Finding the biaxial strain in the (001) plane that gives ZrHfO4 (I4_1/a) a target density

This search asks at which biaxial strain in the (001) plane the density of ZrHfO4 (I4_1/a) reaches 7.909 g/cm³, within 0.020 g/cm³. r2SCAN calculations in VASP answer it. For this question, the data set offers runs at 0, +1, +2 and +3 % and nowhere else.

The first run, at 0 %, gives 8.302 g/cm³. The current value is too high, and stretching a crystal usually lowers its density. The search therefore continues with +2 %, where it finds 8.040 g/cm³.

The last two runs, joined by a straight line, point to about +3.0 %. The closest available setting, +3 %, gives 7.909 g/cm³. The result is close enough to the target, and no further run is needed.

The following table records all runs from this section in the order they ran.

```
strain (%)	density (g/cm³)
0	8.302
2	8.040
3	7.909
```